## Band gap of films that contain cadmium: locating a target value

Which of the 11 films that contain cadmium has a band gap of 1.0 eV, within 0.1 eV, is found by calculating candidates in turn with PBEsol in the unnamed code. The following table lists the mean nearest-neighbour distance of each candidate, known from earlier calculations.

```
candidate          crystal structure                     film  mean nearest-neighbour distance (Å)
Zn2CdHgS4(11-20)                P3m1                    7.9 Å                               2.3262
Cd4HgTe4Se(100)                 Imm2                    6.8 Å                               2.7067
In4CdSb4S(11-20)                 R3m                    9.1 Å                               2.7085
Mg2ZnCdSe4(100)                I-42m                    8.9 Å                               2.4402
MgCdTe2(11-20)                  P3m1                    4.6 Å                               2.7322
Nb5Cd9Ag6(111)                     –  12 Å, Ag at the surface                               2.9019
Be4CdSe2S3(11-20)                R3m                    3.6 Å                               2.0729
NbCd3(111)                Cu3Au type                   12.2 Å                               2.9371
ThCd2(11-20)                  P6/mmm                   15.1 Å                               3.0310
Cd2PbTe3(001)                      –  10 Å, Cd at the surface                               3.0625
K2ZnCdBi2(11-20)               P-6m2                    4.8 Å                               2.8757
```

For films that contain cadmium, earlier results indicate that the band gap is mostly smaller where the mean nearest-neighbour distance is larger. The choice of candidates follows this trend.

The first candidate is Be4CdSe2S3(11-20). Its band gap comes out at 3.2 eV. Too high, so a larger mean nearest-neighbour distance is chosen: Cd4HgTe4Se(100), at 2.7067 Å. Result: 1.3 eV. Fitting a straight line to the last two results gives a mean nearest-neighbour distance of roughly 2.8068 Å. Of those left, K2ZnCdBi2(11-20) (2.8757 Å) is nearest, and its value is 1.0 eV. This is the crystal that was looked for. The search took three runs.